**Screening crystals that contain oxygen by density**

We search 11 crystals that contain oxygen for one with a density of 6.41 g/cm³, within 0.20 g/cm³. Each candidate is calculated in turn with BEEF-vdW in VASP.

We already know the mean atomic mass of all candidates. It is listed here.

| candidate | mean atomic mass (u) |
|---|---|
| Ca3PbO (Pm-3m) | 68.7 |
| CdO (rock salt) | 64.2 |
| Al2O3 (R-3c) | 20.4 |
| NiO (rock salt) | 37.3 |
| SnO2 (rutile) | 50.2 |
| Cu2O (Pn-3m) | 47.7 |
| SnO (P4/nmm) | 67.4 |
| HfO2 (rutile) | 70.2 |
| TiO2 (P4_2/mnm) | 26.6 |
| MgO2 (Pa-3) | 18.8 |
| BaO2 (I4/mmm) | 56.4 |

Earlier work on crystals that contain oxygen shows that their densities mostly grow with their mean atomic masses, so the mean atomic mass of a candidate is a fair guide to its density.

For MgO2, the first candidate, the density is 3.17 g/cm³. Too low, so we pick a higher mean atomic mass. For SnO2, with 50.2 u, we get 6.57 g/cm³. The search ends here, since this crystal is the one sought.